Suppose we need the uniaxial stress of Al2GaInO6 (R3) to be 2.53 GPa, to within 0.60 GPa. At which strain along [0001] under uniaxial stress does that happen? Calculations with PBEsol in Quantum ESPRESSO can tell us. You cannot pick any value you like here. Runs are possible at -2, -1, +1 and +2 %, and at no other settings.

At +2 %, the first run comes out at 5.69 GPa. So far the value is too high. Since more stretching needs more tensile stress, the next setting should lie on the side this points to, so we try +1 %. It gives 2.85 GPa. Here the result matches the target of 2.53 GPa within the tolerance, and the search ends.